Finding a target Young's modulus among crystals of two elements

Which of 9 crystals of two elements has a Young's modulus of 60 GPa, within 2 GPa? The Young's modulus is calculated for one candidate at a time with BLYP+D3(BJ) in SIESTA.

For each candidate, the volume per atom is known from earlier calculations. The values follow.

| candidate | structure | volume per atom (Å³) |
|---|---|---|
| Mg3As2 | P-3m1 | 20.18 |
| Mg3Bi2 | P-3m1 | 26.84 |
| ZnTe | P6_222 | 25.16 |
| HgTe | P3_221 | 28.67 |
| Sr2Si | antifluorite | 35.51 |
| Mg3Sb2 | P-3m1 | 24.98 |
| Mg2Si | antifluorite | 20.31 |
| MgTe | rock salt | 25.25 |
| Ba2Si | antifluorite | 41.80 |

Among crystals of two elements, those with a larger volume per atom mostly have a lower Young's modulus. The search uses this as a guide. The first candidate is Mg3As2. Its Young's modulus comes out at 83 GPa. Too high. ZnTe is chosen next for its larger volume per atom of 25.16 Å³. The result is 84 GPa. The result for ZnTe moved away from the target, against the rule of thumb. The volume per atom is not all that counts. Since the value was too high, HgTe was calculated next, its volume per atom of 28.67 Å³ being larger. The result was 60 GPa. The search ends with this crystal, after three runs. Its result is within the tolerance.